Take 16 crystals that contain palladium. We look for a mean nearest-neighbour distance of 2.428 Å, with a tolerance of 0.030 Å. We calculate one crystal after another with SevenNet-l3i5 in SevenNet. For each candidate, the mean atomic mass is already known. Here it is:

```
candidate	structure	mean atomic mass (u)
NiPdPt2Ge4	P2_1	106
Co12PdIr3	P-6m2	87
LiTlPd2	I4/mmm	106
Fe2Ag3Pd3	P4mm	94
PdSe	rock salt	93
Pd4SiGe3	Pm	84
PdTeSe	P3m1	104
VNi2Pd3Si3	Amm2	64
LiPd	WC type	57
Co3PdSi8	Cmmm	42
LiAg3Pd2H4	Amm2	55
ScZn2AuPd4	R-3m	100
PdSe	P4_2/m	93
BaPd2As2	I4/mmm	100
AlCuPd2	Heusler	76
NiPdB	Pmn2_1	59
```

Earlier results for crystals that contain palladium show a trend. Those with a higher mean atomic mass mostly have a larger mean nearest-neighbour distance. We use this to guide the choice.

We calculate Fe2Ag3Pd3 first and get 2.685 Å. The result is too high, so the next mean atomic mass should be lower. VNi2Pd3Si3 has 64 u. It gives 2.409 Å. This is close enough to 2.428 Å. So this crystal is the one we wanted.